### Target minimum direct gap: a search across crystals of two elements

To find which of 9 crystals of two elements has a minimum direct gap of 1.665 eV within 0.100 eV, I calculated the candidates one by one with LDA in SIESTA 5.4.2. I took the geometries from a prior relaxation with PBE. Each candidate's mean atomic mass is known in advance, as shown in the table below.

```
candidate           mean atomic mass (u)
SiGe (Cm)                          50.36
Nb3N5 (Cmcm)                       43.59
Si3N4 (P31c)                       20.04
HgTe (P3_221)                     164.09
AlAs (zinc blende)                 50.95
GeC (R-3m)                         42.32
HfO2 (fluorite)                    70.16
Ga2O3 (R-3c)                       37.49
Y2O3 (R-3c)                        45.16
```

To choose among the candidates, I relied on earlier results for crystals of two elements: in these, the minimum direct gap is mostly smaller where the mean atomic mass is higher.

The minimum direct gap of Nb3N5, the first candidate, is 0.948 eV.

To raise the result, I turned to Si3N4, which has a lower mean atomic mass of 20.04 u. Its result is 4.507 eV.

Linearly, the last two results suggest a mean atomic mass of roughly 38.85 u. The nearest remaining candidate, Ga2O3 (37.49 u), gives 2.458 eV.

The value is above the target. Moving to a higher mean atomic mass, I calculated GeC, whose mean atomic mass is 42.32 u, and found 1.720 eV.

The search therefore ends here, with this crystal as the one sought.